The question is which of 10 films with (110) faces has an electron affinity of 3.723 eV, within 0.100 eV. I calculate the electron affinity with HSE03 in VASP 6.6.1, one candidate at a time. I did not relax the structures in this step. They had been relaxed with PBE beforehand. From earlier calculations I already have the band gap of every candidate. They are listed here.

| candidate | crystal structure | film | band gap (eV) |
|---|---|---|---|
| Ga2SbP(110) | Pmn2_1 | 10.7 Å | 1.347 |
| ZnGeP2(110) | I-42d | 5.8 Å | 0.737 |
| GaSb(110) | zinc blende | 17.6 Å | 0.849 |
| RbKIBr(110) | P4/mmm | 3.5 Å | 4.664 |
| AlN(110) | zinc blende | 4.7 Å | 2.506 |
| CdBiS2Br(110) | C2/m | 7.8 Å | 2.666 |
| YScN2(110) | P4/mmm | 4.7 Å | 1.244 |
| CsRbClF(110) | P4mm | 9.5 Å | 5.606 |
| Mg4SnPb(110) | – | 10 Å, Sn at the surface | 0.251 |
| InSb(110) | zinc blende | 14.1 Å | 0.811 |

Earlier results for films with (110) faces show that those with a larger band gap mostly have a smaller electron affinity. This relation guides the choice among the candidates.

The first calculation, for CsRbClF(110), gives an electron affinity of 1.057 eV.

Below the target, so next comes Ga2SbP(110), whose band gap is smaller at 1.347 eV. It gives 3.786 eV.

This crystal meets the criterion, so I stopped after two runs.